Calculations with PBE in VASP were run to find the biaxial strain in its plane that brought the electron affinity of WMoSe4 (single layer) to 4.3 eV within 0.1 eV. Runs were possible only at 0, +1, +2 and +4 %.

Run one was done at 0 % and gave 3.7 eV.
The search started from an end setting, where the value was found to be too low. This left settings on one side only. +1 % followed and yielded 3.9 eV.
The change was in the right direction but too small. A run further on, at +2 %, gave 4.0 eV.
By linear estimate from the two latest runs, the target lay near +5.0 %. The next run used +4 % and gave 4.3 eV.
The tolerance was met, and the search ended here.